For GaAlN2 (P3m1), the biaxial strain in the (0001) plane that gives a band gap of 3.01 eV within 0.01 eV is determined with SCAN, using VASP. The geometries used here were obtained from an earlier relaxation with PBE. Runs are restricted to -2, -1, 0, +1 and +2 %.

A first run is made at 0 % and gives 2.98 eV.

The value lies below the target. To establish the direction, a further run is made at -1 %, which gives 3.01 eV. The tolerance is met, and the search is concluded after two runs.